This search goes through 13 crystals of space group I-4, one at a time, until one shows a volume per atom of 23.996 Å³ within 0.600 Å³. Method: HSE06 in the unnamed plane-wave code. Each candidate is listed with its mean atomic mass, which is already known.

| candidate | mean atomic mass (u) |
|---|---|
| AlGaSe5 | 70.22 |
| SrCaTiPtO6 | 46.66 |
| ZnCu2GeTe4 | 96.94 |
| Zn2GeSnAs4 | 77.72 |
| InCu2BS4 | 47.62 |
| AlGaTe5 | 104.96 |
| NaGa2AgTe4 | 97.59 |
| BeCdSi2As4 | 59.66 |
| ZrZnCu2Se4 | 74.95 |
| Ga4SiGeS2 | 55.47 |
| TlCu2BSe4 | 82.27 |
| In2CuAgSe4 | 89.62 |
| AlGaS5 | 36.71 |

In crystals of space group I-4, mean atomic mass is a useful guide, since earlier results mostly pair a higher mean atomic mass with a larger volume per atom.

In2CuAgSe4 is calculated first and gives 26.520 Å³. That is too high, so the next candidate should have a lower mean atomic mass: Zn2GeSnAs4, with 77.72 u, which gives 24.134 Å³. Close enough to 23.996 Å³, so this crystal is the one looked for.